Matching a wanted minimum direct gap among crystals that contain mercury

This section looks for one among 12 crystals that contain mercury with a minimum direct gap of 2.1 eV, within 0.1 eV. Candidates are calculated one at a time with PBE0 in VASP. Before these calculations, the structures were relaxed with PBEsol. The candidates and their known values of mean atomic mass are shown below.

```
candidate,structure,mean atomic mass (u)
ZnHgS2,P3m1,82.52
MgHgTeSe,Pmm2,107.87
ZnCdHg2S4,Amm2,88.40
ZnHgSeS,R3m,94.25
HgTe,wurtzite,164.09
NaAgHgTe2,P-4m2,117.33
MgHg4S5,I-4m2,98.70
CdHgS2,P3m1,94.28
Zn2HgTeSe2,P3m1,102.82
Hg6TeS5,P31m,124.29
Cd3HgTe2SeS,P3m1,113.01
MgHg3Se2S2,R3m,106.02
```

Among crystals that contain mercury, the mean atomic mass and the minimum direct gap mostly move in opposite directions. So a higher mean atomic mass points to a smaller minimum direct gap. This guides the next choice.

1. The search starts with NaAgHgTe2. It gives 1.1 eV.
2. This falls short of the target. The next crystal, ZnCdHg2S4, has a lower mean atomic mass of 88.40 u. Its result is 2.1 eV.

This crystal fits. Two runs were made in all.